We look for a crystal among 12 crystals of space group I4/mcm with a mean nearest-neighbour distance of 2.1168 Å, to within 0.0400 Å. Each candidate is calculated separately, using PET-OMat-S in UPET 0.3.1.

The following table gives the known mean atomic mass of each candidate.

```
candidate,mean atomic mass (u)
Pd2B,74.55
ScGaO3,32.54
Sr5Si3,65.29
Mn5SiB2,40.55
TiSb2,97.13
Ti2Ni,51.48
Zr2Rh,95.12
NaInTe2,98.25
RbInTe2,113.87
AlPd3,86.56
Fe5GeB2,46.68
KInTe2,102.28
```

For crystals of space group I4/mcm, earlier results suggest that the mean nearest-neighbour distance is mostly larger when the mean atomic mass is higher. The choice of candidates follows this trend. We start with Sr5Si3, which gives 3.0975 Å. Since the value is too high, we pick ScGaO3, whose mean atomic mass is lower at 32.54 u. The calculation gives 1.9852 Å. A linear estimate based on the last two results points to a mean atomic mass of about 36.41 u. The nearest candidate still available is Mn5SiB2, with 40.55 u. It gives 2.1173 Å. That settles it after three runs: this crystal is the one we were looking for.